# Tuning the Young's modulus of WO3 (P6/mmm) by share of W replaced by Mo

For WO3 (P6/mmm), the share of W replaced by Mo that gives a Young's modulus of 282.84 GPa, within 1.00 GPa, is sought with PBEsol calculations in the unnamed code. The search is limited to runs at 0, 33.3, 66.7 and 100 %.

At 66.7 %, the result is 273.66 GPa. Too low so far. With a single run the direction is unknown, so 100 % is tried next: 264.83 GPa.

The last two runs, joined by a straight line, point to about 32 %. 33.3 % is the closest available and gives 282.24 GPa. The result lies within tolerance, and the search is complete after three runs.